Searching crystals of space group C2 for a chosen volume per atom

We look for a crystal with a volume per atom of 22.682 Å³ within 0.700 Å³ among 11 crystals of space group C2. Each candidate gets its own PBEsol calculation in VASP.

For each candidate, the mean atomic mass is already known:

```
candidate      mean atomic mass (u)
ZrSiGe2O8                     32.71
Sb4Te3Se3                    110.68
Zn2Sn2SbAs3                   89.34
Zn2Cu4GeSnSe8                 75.50
Cd4Hg2Te4SeS                 122.69
In4Cu3AgS8                    63.39
NaAl2Ag3B2S8                  42.42
Ti2VCN2                       31.12
Lu4SO5                        81.19
Mg2Zn3HgO6                    45.11
Si2SeS3                       38.55
```

Earlier results on crystals of space group C2 guide the search. In that group, crystals whose mean atomic mass is higher mostly have a larger volume per atom.

We start with NaAl2Ag3B2S8, which gives 18.491 Å³. The result falls short of the target. Next comes In4Cu3AgS8, whose mean atomic mass is higher at 63.39 u, and it yields 21.521 Å³. A linear estimate from the last two results suggests a mean atomic mass of roughly 71.43 u. The closest remaining candidate is Zn2Cu4GeSnSe8 (75.50 u), which yields 22.094 Å³. This meets the target 22.682 Å³, so this crystal is the one we look for. The search ends after three runs.